For NaSbF6 (Fm-3m), we search for the pressure that brings the band gap to 5.054 eV, allowing a deviation of 0.020 eV. All runs use PBEsol in Quantum ESPRESSO. Only the following settings are available for runs: 0, 1.5, 3 and 6 GPa.

At 0 GPa, the starting point, the result is 4.971 eV.

An initial calculation at the limit of the range gave a value below the target. Only settings in one direction are therefore left, and 3 GPa follows with 5.122 eV.

A straight line through the last two runs reaches the target at about 1.6 GPa. The nearest available setting is 1.5 GPa, which gives 5.045 eV.

This result is close enough to the target of 5.054 eV, and we stop here after three runs.